## Screening crystals of space group R3c that contain selenium for a given formation energy

Which of 11 crystals of space group R3c that contain selenium has a formation energy of -0.2055 eV/atom, within 0.0300 eV/atom? The formation energy is calculated for one candidate at a time with PBEsol in GPAW.

Known from earlier work, the volume per atom of each candidate is shown below.

| candidate | volume per atom (Å³) |
|---|---|
| MgGeSe3 | 22.3 |
| CaGeSe3 | 28.4 |
| CuGeSe3 | 20.2 |
| Na3AsSe3 | 24.4 |
| Cu3AsSe3 | 18.6 |
| LiNbSe3 | 21.5 |
| LiTaSe3 | 21.4 |
| AlInSe3 | 22.6 |
| CdGeSe3 | 23.3 |
| ZnGeSe3 | 21.2 |
| AlGaSe3 | 20.8 |

Previous work on crystals of space group R3c that contain selenium shows that their volumes per atom and formation energies mostly move in opposite directions, which guides the selection. The first candidate is LiTaSe3, with a formation energy of -0.7653 eV/atom. To raise the result, we choose Cu3AsSe3, whose volume per atom of 18.6 Å³ is smaller. The calculation gives -0.0640 eV/atom. Based on a straight line through the last two values, the target lies at a volume per atom of approximately 19.2 Å³. The closest candidate not yet calculated is CuGeSe3, at 20.2 Å³, and its result is -0.0839 eV/atom. The result is above the target. We turn to ZnGeSe3, whose volume per atom is larger at 21.2 Å³, and obtain -0.2195 eV/atom. This crystal is therefore the one sought, and the search ends after four runs.